The question addressed is which of 11 crystals that contain aluminium reaches a mean nearest-neighbour distance of 2.153 Å, within 0.030 Å. The mean nearest-neighbour distance is obtained candidate by candidate from r2SCAN calculations in the unnamed plane-wave code. Known values of the mean atomic mass are listed for each candidate in the table below.

```
candidate     structure  mean atomic mass (u)
Al2SbAs            Pmm2                    63
AlGaInN3             Cm                    42
Al3In3SbAs4P         Cm                    73
Al4SbAsP2           R3m                    46
Ti4AlInC2         P-6m2                    45
Al2W5Mo           P-4m2                   134
Al2CoPt         Heusler                    77
Al4CuRu            I422                    45
AlGa2InO6            R3                    38
ScAl2InN4        P4/mmm                    34
TiNbAl2          I4/mmm                    49
```

The choice of candidates is guided by earlier results for crystals that contain aluminium, in which a higher mean atomic mass mostly accompanies a larger mean nearest-neighbour distance. The first calculation, for Al4CuRu, gives 2.536 Å. The value is above the target. A lower mean atomic mass is therefore sought, and ScAl2InN4 (34 u) is calculated next, giving 2.146 Å. It is thus the crystal that was sought, and the search ends here.